Searching crystals of space group R32 for a given maximum zone-centre phonon frequency without LO shift

Using PET-OMat-S calculations in UPET, one crystal at a time, we look among 10 crystals of space group R32 for a maximum zone-centre phonon frequency without LO shift of 288.59 cm⁻¹, within 20.00 cm⁻¹.

We begin with the mean atomic mass, already known for each candidate and collected in the table.

```
candidate,mean atomic mass (u)
AlAu5,168.6
Ti3Ta3Al2,92.6
VFeO3,31.0
LiNb2AgO6,39.7
LiMnC2O6,18.2
W5Mo3,150.9
Cr3Mo3Pb2,107.3
SrTiBi2O6,64.9
Zr3Te2S,93.5
Cr3Mo3Sn2,85.2
```

Earlier results for crystals of space group R32 show that mean atomic mass and maximum zone-centre phonon frequency without LO shift mostly move in opposite directions, so that a higher mean atomic mass tends to go with a smaller value of maximum zone-centre phonon frequency without LO shift. We use this to guide the choice among the candidates.

The first candidate is SrTiBi2O6, and its maximum zone-centre phonon frequency without LO shift comes out as 692.21 cm⁻¹. We are above the target and therefore move to a higher mean atomic mass. For Zr3Te2S, at 93.5 u, we find 242.00 cm⁻¹. The straight line through the two latest results meets the target at a mean atomic mass of about 90.5 u. Among the remaining crystals Ti3Ta3Al2, with 92.6 u, is closest, and its result is 298.75 cm⁻¹. With this result the search ends, since the crystal matches the target of 288.59 cm⁻¹.